Suppose we need ScAl3O6 (R3) with a longitudinal speed of sound of 6.36 km/s, within 0.20 km/s. Which share of Al replaced by In achieves this? Calculations with PBEsol in VASP will tell. Calculations are available only at the following settings: 0, 33.3, 66.7 and 100 %.

To start, we try 0 %, which gives 9.75 km/s. Our first choice was an extreme setting, and it produced a value that is too high. Only one side of the range is left to search. Running 66.7 % gives 7.09 km/s. Fitting a straight line to the last two results puts the target at roughly 85 %. Running at 100 %, the nearest setting, gives 6.35 km/s. Since this result is within the tolerance of the target, no further run is needed.